## Selection among crystals of three elements by shear modulus

Among 14 crystals of three elements, one with a shear modulus of 85.60 GPa to within 3.00 GPa is sought. Candidates are calculated one after another, using GFN1-xTB in tblite 0.8.0. Earlier calculations give the following values of mean nearest-neighbour distance for the candidates.

| candidate | structure | mean nearest-neighbour distance (Å) |
|---|---|---|
| Ga4SnO8 | C2/m | 1.8596 |
| Al2GaP3 | Imm2 | 2.4032 |
| AlGa2As3 | Imm2 | 2.4443 |
| Si6SnC | R3m | 2.1978 |
| Cu5AuCl6 | R3 | 2.3995 |
| Zr2AuSe4 | spinel | 2.6190 |
| TaSi4C5 | Cm | 1.9407 |
| In2AsP | C2 | 2.5934 |
| Al8AsP7 | P3m1 | 2.3979 |
| In7As3P4 | Cm | 2.5896 |
| B2PN | P-4m2 | 1.7476 |
| In8As5P3 | P2 | 2.5985 |
| Al4As3P | Amm2 | 2.3899 |
| MgGa2O4 | spinel | 2.0082 |

Earlier results for crystals of three elements show that those with a larger mean nearest-neighbour distance mostly have a lower shear modulus. This guides the choice of candidates.

Starting with Al8AsP7, the calculated shear modulus is 36.27 GPa.

The result is too low. The next candidate therefore has a smaller mean nearest-neighbour distance: MgGa2O4, at 2.0082 Å, which gives 38.31 GPa.

Since the value falls short of the target, the search moves to a smaller mean nearest-neighbour distance and takes B2PN (1.7476 Å). Its result is 190.82 GPa.

A straight line through the last two results places the target at a mean nearest-neighbour distance of about 1.9274 Å. Of the remaining candidates, TaSi4C5 comes closest, at 1.9407 Å, and gives 85.44 GPa.

This meets the target within the tolerance, and the crystal sought is thus identified.